Lattice thermal conductivity at 300 K screening across crystals of space group I-4m2

Which of these 14 crystals of space group I-4m2 reaches a lattice thermal conductivity at 300 K of 35.3 W/(m K), to within 1.0 W/(m K)? Candidates were calculated one by one, PBEsol in VASP 6.6.1.

The mean atomic mass of each candidate is already known:

```
candidate,mean atomic mass (u)
MgZn2Se3,65
Al2InSb2As,81
In2BP3,56
Ga2InN3,49
ZnCd2S3,64
Zn2CdTe3,104
AlGa2As2P,58
Ga2InAsP2,65
In3AsP2,80
Cd2HgSeS2,95
AlIn2As3,80
ZnCd2Te3,112
Ga5In3Sb8,104
Zn3SeS2,57
```

Among crystals of space group I-4m2, a higher mean atomic mass has mostly gone with a lower lattice thermal conductivity at 300 K in earlier results, so the search uses that.

I started with In3AsP2. Result: 32.1 W/(m K).

Below target, so the next candidate has a lower mean atomic mass: MgZn2Se3 at 65 u. It gives 12.1 W/(m K).

For MgZn2Se3 the value moved away from the target. The tendency with mean atomic mass does not hold here. Since the value is too low, a lower mean atomic mass is needed. Ga2InN3, with 49 u, gives 83.4 W/(m K).

A straight line through the last two results puts the target at a mean atomic mass of about 60 u. The closest remaining candidate is AlGa2As2P (58 u), which gives 35.5 W/(m K).

This crystal meets the target within the tolerance. Total: four runs.